# Setting the share of O replaced by S to match a wanted mean nearest-neighbour distance for Sr2CuO3 (Immm)

We want to find the share of O replaced by S at which Sr2CuO3 (Immm) has a mean nearest-neighbour distance of 2.35 Å, give or take 0.02 Å. The runs use PBEsol in VASP 6.6.1. The set of settings that can be run is fixed to 0, 33.3, 66.7 and 100 %.

The first run, at 100 %, gives 2.50 Å.

With the first run at the end of the range already too high, every remaining candidate lies on one side. The workflow picks 66.7 % and obtains 2.35 Å.

The result falls within the tolerance, which completes the search.